The question here is at which thickness of a film with (11-20) faces the mean nearest-neighbour distance of PdTe (NiAs type) reaches 2.6751 Å, within 0.0020 Å. I answered it with PBEsol calculations in the unnamed plane-wave code. Keep in mind that we can run it at 6.2, 8.3, 10.4 and 12.5 Å, and at no other setting.

The first setting tried was 10.4 Å, and it gave 2.6863 Å. That is too high, and from one run alone it isn't clear which way to go, so the second run was at 6.2 Å. It gave 2.6629 Å. The results at 6.2 Å and 10.4 Å bracket the target, so the next run was at 8.3 Å. It gave 2.6765 Å. This result is close enough to 2.6751 Å, so no further runs are needed. The search took three runs in total.